Which of 12 crystals of space group Immm gives a heat capacity at 300 K of 25.69 J/(K·mol of atoms)? We accept results within 0.20 J/(K·mol of atoms). Calculations use PBEsol in Quantum ESPRESSO, one candidate at a time. The table below shows the volume per atom for each candidate. These values come from earlier calculations.

```
candidate  volume per atom (Å³)
Ca5Se4S                  24.668
InTe                     28.908
Rb6TeSe2                 44.432
Ba5Se4S                  34.576
Cu2Pt                    12.646
Mg5Se4S                  19.658
VPt2                     14.132
NiCu2                    10.888
SiSn3O8                  11.066
CoW2B2                   10.075
VPd2                     13.866
NaO                      13.236
```

For crystals of space group Immm, earlier results link volume per atom and heat capacity at 300 K. A larger volume per atom usually means a higher heat capacity at 300 K. The choice follows that link. The first candidate is NiCu2. Its heat capacity at 300 K comes out as 24.03 J/(K·mol of atoms). The value falls short. VPt2 has a larger volume per atom, namely 14.132 Å³. We calculate it and get 24.49 J/(K·mol of atoms). From a linear estimate, the target sits at a volume per atom of about 22.595 Å³. Ca5Se4S (24.668 Å³) is the closest candidate left. We get 24.09 J/(K·mol of atoms). Against expectation, Ca5Se4S lands further from the target. Other factors besides the volume per atom play a role. Since the value is too low, we look for a larger volume per atom. Ba5Se4S has 34.576 Å³. It gives 24.81 J/(K·mol of atoms). The result is below the target. The next candidate should have a larger volume per atom. We take Rb6TeSe2, whose volume per atom is 44.432 Å³, and get 25.53 J/(K·mol of atoms). This crystal matches the target within the tolerance. The search is done.